Which biaxial strain in the (110) plane gives La3In (Cu3Au type) the in-plane stress we want

So for La3In (Cu3Au type), we're looking for the biaxial strain in the (110) plane where the in-plane stress comes out at 0.812 GPa, within 0.200 GPa. The runs are MACE-MPA-0, done in MACE. The choices are -2, -1, +1 and +2 %. Those are the only settings we can run.

The first run is at +2 %, and it gives 1.450 GPa. Right now we are too high. Here is the physics: more stretching needs more tensile stress. That points to −1 %. The result is −0.794 GPa. The straight line through the last two results reaches the target near +1.1 %. So next is +1 %, the closest we have. That gives 0.747 GPa. That is within the tolerance. We stop here.